Which of 13 crystals that contain sulfur has an effective electron mass of 1.057 mₑ, within 0.040 mₑ? We calculate the effective electron mass with PBE in CP2K 2026.2, one candidate at a time. The table lists the minimum direct gap of every candidate, taken from earlier calculations.

```
candidate	structure	minimum direct gap (eV)
YAgS2	R-3m	2.25
CdPbS2	P3m1	1.85
YTlS2	R-3m	2.52
NaBiSeS	R3m	1.46
MgZn5S6	Cm	2.14
Ba3Sc2S6	I4/mmm	1.16
SiGe2PbS5	Cm	1.16
MgCd4TeS4	I-4m2	0.63
Cd2TeS	P-4m2	0.40
Zn6TeSe4S	P3m1	0.30
Na6InAuS4	R-3	1.14
CaSnS3	R3m	0.55
MgHg2S3	I-4m2	0.44
```

Earlier results on crystals that contain sulfur guide the selection. Where the minimum direct gap is larger, the effective electron mass is mostly larger as well.

For Zn6TeSe4S, the first candidate, the calculation gives 0.090 mₑ. Since the value is too low, we choose MgZn5S6, whose minimum direct gap is larger at 2.14 eV. Its result is 0.179 mₑ. The result falls short of the target. We move to a larger minimum direct gap and pick YTlS2 (2.52 eV), which gives 1.082 mₑ. This is the crystal sought. The search takes three runs in all.